# Density of LaTe (rock salt) as a function of biaxial strain in the (111) plane

The biaxial strain in the (111) plane at which LaTe (rock salt) attains a density of 6.58 g/cm³, within 0.01 g/cm³, is sought through calculations with PBE in CP2K. The runs are restricted to -4.5, -3, -1.5 and 0 %.

A first calculation at 0 % yields 6.43 g/cm³. With the current value too low, the search moves to -1.5 %, because stretching a crystal usually lowers its density. This setting gives 6.47 g/cm³. By a straight line through the two latest runs, the target lies at about -5.6 %, so -4.5 % is next, giving 6.58 g/cm³. As this lies within the tolerance, no further runs are needed. The search took three runs.